### Searching among crystals of two elements for a wanted density of states near the Fermi level

Among 9 crystals of two elements, one with a density of states near the Fermi level of 0.34 states/eV per atom is wanted. Results within 0.01 states/eV per atom count as a match. The density of states near the Fermi level comes from SCAN calculations in VASP 6.6.1, done for one candidate after another. The crystal structures had been relaxed with rev-vdW-DF2 before these calculations.

The mean atomic mass does not need to be calculated. The table lists it for every candidate.

| candidate | structure | mean atomic mass (u) |
|---|---|---|
| P2Te | P4/nmm | 63 |
| In4Se3 | R-3m | 99 |
| Bi2Te | P4/nmm | 182 |
| Ta2Te | P4/nmm | 163 |
| Si5Pb3 | P3m1 | 95 |
| ReTe2 | P6_3/mmc | 147 |
| Al4Se3 | R-3m | 49 |
| ReTe2 | CdI2 type | 147 |
| CrS2 | CdI2 type | 39 |

The choice of candidate follows earlier results. For crystals of two elements, the mean atomic mass and the density of states near the Fermi level mostly rise together.

I started with ReTe2 (CdI2 type). The calculation gives 0.56 states/eV per atom. This result is too high. So the next candidate should have a lower mean atomic mass. I chose In4Se3, with a mean atomic mass of 99 u. It gives 0.41 states/eV per atom. The last two results define a straight line. On this line, the target lies at a mean atomic mass of about 77 u. The next candidate is P2Te, with 63 u. It gives 0.34 states/eV per atom. The target of 0.34 states/eV per atom is met within the tolerance. The search over crystals took three runs.